Among 11 crystals that contain gallium, we look for a band gap of 0.607 eV within 0.040 eV. Candidates are run one after another, with revPBE+D3(BJ) in VASP.

For each candidate, the formation energy is known from earlier calculations:

```
candidate,formation energy (eV/atom)
Al2Ga3InN6 (P3m1),-0.677
GaInS3 (R-3),-0.706
Al2Ga3InAs6 (P3m1),-0.261
SrCa2Ga3Ge3H3 (R3),-0.511
Sr2CaGa3Ge3H3 (R3),-0.522
Ga2TeSe (R3m),-0.389
Ga2SbAs (R3m),-0.144
GaAs (zinc blende),-0.282
AlGa2InS6 (R3),-0.829
AlGaS3 (R-3),-0.980
Al2Ga3InP6 (P3m1),-0.361
```

For crystals that contain gallium, those with a higher formation energy mostly have a smaller band gap. We use this to choose the next candidate. For AlGaS3, the first candidate, the band gap is 1.797 eV. The value is above the target. We move to a higher formation energy and try Al2Ga3InP6 (-0.361 eV/atom), which gives 1.096 eV. Too high. Next is Ga2SbAs, whose formation energy is higher, at -0.144 eV/atom. The result is 0.000 eV. The linear estimate is a formation energy of about -0.264 eV/atom. The closest remaining candidate is Al2Ga3InAs6, at -0.261 eV/atom, which gives 0.350 eV. This is too low, so we pick a crystal with a lower formation energy: GaAs, at -0.282 eV/atom. It gives 0.619 eV. This is the crystal we wanted. We stop here.